The aim is to identify, among 8 crystals that contain selenium, a crystal with a band gap within 0.06 eV of 0.85 eV. The band gap is obtained with HSE06@PBE in GPAW for a single candidate at a time. All structures used here were first relaxed with PBE.

Known in advance for all candidates is the mean atomic mass, as listed here:

```
candidate    structure  mean atomic mass (u)
TeSe2         P4_32_12                    95
Cs2GaBSe6         P2_1                    82
Cd4SeS3             Cm                    78
GaHgTeSe            C2                   119
Pb6SeS5          P-3m1                   124
ZnCd3Te3Se         R3m                   108
RbBiSe2           R-3m                   113
SiSeS       I2_12_12_1                    46
```

The choice follows a trend seen in earlier results for crystals that contain selenium, in which a higher mean atomic mass mostly goes with a smaller band gap.

The search begins with ZnCd3Te3Se. Its band gap is calculated to be 1.24 eV.

Since the value is too high, GaHgTeSe is calculated next, its mean atomic mass (119 u) being higher. The result is 1.54 eV.

The calculation for GaHgTeSe does not follow the rule of thumb, as the result moves away from the target. Other factors besides the mean atomic mass are evidently involved, and further candidates are considered. As the result exceeds the target, the next candidate should have a higher mean atomic mass. Pb6SeS5, with 124 u, gives 0.83 eV.

Since this result is within the tolerance, the crystal in question is the one looked for.